Which pressure gives Sc2Ga2InN5 (R3m) a lattice parameter c of 37.867 Å within 0.020 Å? Calculations with PBEsol in VASP answer this. No settings other than 0, 1.5, 3 and 6 GPa can be run.

The search begins at 1.5 GPa, with a result of 37.949 Å.

The current value is too high. It is known that pressure usually shortens the lattice parameters. Accordingly, 3 GPa comes next and yields 37.861 Å.

This is within the tolerance, so the search ends after two runs.

Exactly 37.867 Å would lie at about 2.90 GPa, interpolated between the runs.